Reaching a target uniaxial stress in HfNbPb2O6 (P4/mmm) by varying the strain along [001] under uniaxial stress

The question addressed by these PBEsol calculations in the unnamed plane-wave code is at which strain along [001] under uniaxial stress the uniaxial stress of HfNbPb2O6 (P4/mmm) equals 2.892 GPa, within a tolerance of 0.300 GPa. Only the settings -1, -0.5, +0.5 and +1 % were available for the runs.

At +0.5 %, the first calculation gives a value of 1.366 GPa.

At this point the result is too low. It is known that more stretching needs more tensile stress. This points the search toward +1 %, where the value is 2.686 GPa.

The value is close enough to the target, and the search ends after two runs.